We determine at what biaxial strain in the (100) plane the density of Nb3W (P4/mmm) comes to 11.41 g/cm³ within a tolerance of 0.01 g/cm³. The calculations are carried out with PBEsol in Quantum ESPRESSO. Only the settings -0.8, 0, +0.8 and +1.6 % are admissible in the runs, which means that the search proceeds over these values alone.

We begin at 0 %, where the calculation yields 11.36 g/cm³.

As the current result is too low and stretching a crystal usually lowers its density, the search continues on the side this indicates, with -0.8 %. That run gives 11.41 g/cm³.

The target of 11.41 g/cm³ is thus met within the tolerance, which concludes the search.